**Which of the crystals that contain potassium has the wanted bulk modulus**

I looked for a crystal among 13 crystals that contain potassium whose bulk modulus is 146.77 GPa, allowing 6.00 GPa either way, using r2SCAN in the unnamed code on one candidate at a time. Below is the formation energy of each candidate, taken from earlier calculations.

| candidate | formation energy (eV/atom) |
|---|---|
| KGeSb (P6_3mc) | −0.33 |
| KInSe2 (R-3m) | −1.06 |
| K3Ta2NbO9 (P4/mmm) | −2.87 |
| RbKSn2O3 (R-3m) | −1.58 |
| K2NaSbS4 (I-42m) | −1.05 |
| KSnSb (P6_3mc) | −0.43 |
| KLaSn2O6 (Fm-3m) | −2.28 |
| K4CdAs2 (R-3m) | −0.55 |
| K4IBr2Cl (I4/mmm) | −1.97 |
| KMgBi (P4/nmm) | −0.63 |
| K3NaSe2O8 (P-3m1) | −1.54 |
| Rb2KTa3O9 (P3m1) | −2.86 |
| KCl (rock salt) | −2.24 |

Earlier results for crystals that contain potassium show that those with a higher formation energy mostly have a lower bulk modulus. I use this to guide the choice. The first run, on KCl, gives 19.16 GPa. The value falls short, so the next candidate is K3Ta2NbO9, with the lower formation energy of −2.87 eV/atom. I get 204.51 GPa. The last two results define a straight line that reaches the target at a formation energy of about −2.67 eV/atom. Of the candidates not yet calculated, Rb2KTa3O9 (−2.86 eV/atom) is closest, and its result is 143.96 GPa. This is the crystal I was looking for.